Finding a suitable maximum zone-centre phonon frequency without LO shift among crystals of space group Ima2

Among 8 crystals of space group Ima2, the aim was to find one with a maximum zone-centre phonon frequency without LO shift of 510 cm⁻¹, within 6 cm⁻¹. Each candidate was calculated separately with PET-OMAD-S in UPET. The mean atomic mass of each candidate was already known and is listed in the following table.

```
candidate  mean atomic mass (u)
SrTaP2I                    91.5
HfMoSi                    100.8
ZrHfIn                    128.2
SrTaP2Br                   82.1
TaPbP2Cl                   97.1
HfTaSi                    129.2
SrTaP2Cl                   73.2
SnCN2                      39.7
```

Earlier results showed a trend for crystals of space group Ima2: those with a higher mean atomic mass mostly had a lower maximum zone-centre phonon frequency without LO shift. This guided which candidate was tried.

First, HfTaSi was calculated, giving a maximum zone-centre phonon frequency without LO shift of 376 cm⁻¹. Because the result was too low, the search turned to a lower mean atomic mass. ZrHfIn, with a mean atomic mass of 128.2 u, gave 246 cm⁻¹. The result for ZrHfIn moved away from the target, against the rule of thumb, which showed that the mean atomic mass was not all that mattered. The search continued. Since the result was below the target, I moved to a lower mean atomic mass and took TaPbP2Cl (97.1 u). This gave 512 cm⁻¹. This matched the target of 510 cm⁻¹, and the search was stopped.